Calculations with PBE in VASP determine the biaxial strain in the (0001) plane that brings the strain normal to the plane of GaInAsP (R3m) to -0.9 % within 0.1 %. Runs are possible only at -2, -1, +1 and +2 %.

Starting at +1 %, the result is -0.5 %. +2 % comes next, because the value is too high and a crystal that is stretched in a plane usually gets thinner across it. It yields -0.9 %. That matches -0.9 % within tolerance, and the search stops here, after two runs.